Task: find the strain along [001] under uniaxial stress at which the minimum optical phonon frequency of LaC2 (I4/mmm) reached 282.14 cm⁻¹, within 0.50 cm⁻¹. Calculations were run with r2SCAN in VASP. The runs were limited to -0.8, 0, +0.8 and +1.6 %. No other settings were possible.

Run 1 was made at +1.6 % and gave 288.77 cm⁻¹. The result of the first run, made at an end of the range of settings, was too high. That left only the settings on one side. +0.8 % was tried next and gave 286.74 cm⁻¹. From a straight line through the last two points, the target lay at about -1.01 %. At -0.8 %, the nearest available setting, the result was 279.26 cm⁻¹. Fitting a straight line to the last two runs gave about -0.18 %. The closest setting on hand, 0 %, was run next and gave 282.39 cm⁻¹. The search ended here, since the result was inside the tolerance. Total: four runs.